Candidates: 10 films that contain titanium. Wanted: an electron affinity of 3.841 eV, allowing 0.090 eV. Each is calculated in turn with HSE06 in VASP. These calculations use geometries relaxed earlier with PBEsol. Table of band gaps for the candidates, taken from earlier calculations:

\begin{tabular}{lrrr}
\hline
candidate & crystal structure & film & band gap (eV) \\
\hline
TiSiC2(11-20) & P3m1 & 9.7 Å & 1.7 \\
Hf2Ti2SO7(100) & – & 8 Å, S at the surface & 4.3 \\
ZrTiO4(010) & P2/c & 11.0 Å & 4.4 \\
Cs2TiBr2Cl4(110) & Imm2 & 18.0 Å & 2.9 \\
ZrTiS4(010) & P2\_1/m & 3.7 Å & 2.3 \\
TiO2(10-11) & P6\_222 & 7.8 Å & 5.1 \\
TiSiO4(110) & Imm2 & 9.7 Å & 2.0 \\
CaTiO3(001) & Pnma & 5.3 Å & 4.6 \\
TiPtSn2Te8(110) & – & 11 Å, Ti at the surface & 0.9 \\
Sc2TiSiO7(010) & Cm & 13.0 Å & 5.6 \\
\hline
\end{tabular}

For films that contain titanium, a larger band gap has mostly gone with a smaller electron affinity in earlier results. This guides the choice here. For ZrTiS4(010), taken first, the calculated electron affinity is 4.600 eV. The value is too high, so the next pick has a larger band gap. Hf2Ti2SO7(100), with 4.3 eV, gives 3.907 eV. This crystal meets the target of 3.841 eV. Search ended after two runs.